### Which strain along [0001] under uniaxial stress gives GaAlN2 (P3m1) the band gap we want?

The task is to find the strain along [0001] under uniaxial stress at which GaAlN2 (P3m1) has a band gap of 4.26 eV, within 0.02 eV. I use G0W0@PBE in VASP 6.6.1 for the calculations. I took crystal structures that had already been relaxed with PBEsol. For this exercise, runs are possible at -1, 0, +1 and +2 % only.

I begin with 0 %, which yields 4.16 eV. This is too low, and one run does not tell me which way to go. So I make a second run at +1 %, which gives 4.05 eV. A straight line through the last two runs reaches the target at about -0.9 %. The nearest setting available is -1 %, and it gives 4.26 eV. That is close enough to 4.26 eV, and the search ends.